## Search over biaxial strain in the (0001) plane for a target minimum direct gap in Li2TaNbO6 (R-3)

For Li2TaNbO6 (R-3), runs with PBE in VASP search for the biaxial strain in the (0001) plane that brings the minimum direct gap to 2.84 eV, within 0.01 eV. Runs are possible only at 0, +1.2, +2.4 and +3.6 %.

First run: 0 %, giving 2.95 eV. With the first run at a limit of the range and its value too high, the remaining choices all lie on one side. The run at +1.2 % yields 2.89 eV. Drawing a straight line through the last two points puts the target near +2.2 %, so +2.4 % comes next and gives 2.84 eV. This falls within the tolerance, so the search for 2.84 eV ends with three runs.